Among 14 crystals that contain fluorine, we are looking for one with a maximum zone-centre phonon frequency without LO shift of 289 cm⁻¹, within 10 cm⁻¹. We compute the maximum zone-centre phonon frequency without LO shift for one crystal after another, using PBEsol+D3 in SIESTA 5.4.2. To guide the choice we have the mean atomic mass for all candidates, as listed here.

```
candidate	structure	mean atomic mass (u)
BaClF	P4/nmm	63.9
CsF	rock salt	76.0
ZnCdF4	Cmmm	42.3
CaCdF4	Pmmn	38.1
BaIF	P4/nmm	94.4
Mg3PbF8	Pm-3m	36.0
BaF2	fluorite	58.4
BaBrF	P4/nmm	78.7
Ag2SiF6	Fm-3m	39.8
CdF2	fluorite	50.1
CaF2	fluorite	26.0
KPbF3	cubic perovskite	60.7
NaAgF2	R-3m	42.2
SrF2	fluorite	41.9
```

We can use a trend from earlier results: among crystals that contain fluorine, when the mean atomic mass goes up, the maximum zone-centre phonon frequency without LO shift mostly goes down. So when the maximum zone-centre phonon frequency without LO shift should be lower, we pick a candidate whose mean atomic mass is higher.

1. Our first choice is BaIF, and we get 253 cm⁻¹.
2. This is below the target. The next crystal is BaBrF, whose mean atomic mass of 78.7 u is lower. It gives 275 cm⁻¹.
3. From the last two results, a straight line says we need a mean atomic mass of roughly 68.7 u. Among the remaining crystals, BaClF is nearest with 63.9 u. Its result is 287 cm⁻¹.

So this crystal is the one we wanted, and we are done.